Here the biaxial strain in the (0001) plane is varied until the in-plane stress of YFe3 (R-3m) comes to -2.051 GPa, allowing 0.400 GPa either way. Each run is a PBEsol calculation in the unnamed plane-wave code. Of all the settings one might want, only -2, -1, +1 and +2 % can actually be computed.

A first run at -2 % comes out at -4.487 GPa. Here it helps to recall that more stretching needs more tensile stress. The value is currently too low, so the next run uses +1 % and gives 2.186 GPa. A straight line through the last two runs reaches the target at about -0.9 %. The nearest available setting is -1 %, which gives -2.286 GPa. That is within tolerance of the target, so the search stops here.